For Si3Ge3N8 (R3), the volume per atom should come to 10.38 Å³, within 0.01 Å³. Calculations with PBEsol in VASP determine the strain along [0001] under uniaxial stress needed. Calculations are available only at the following settings: -1.5, -0.75, 0, +0.75 and +1.5 %.

We start at 0 % and obtain 10.43 Å³. So far the result is too high. It is known that stretching a crystal usually gives it more volume. The search therefore continues with -1.5 % and obtains 10.33 Å³. The linear estimate from the last two runs is about -0.75 %. We take -0.75 %, the nearest setting available, and obtain 10.38 Å³. This lies within the tolerance of the target, so the search ends after three runs.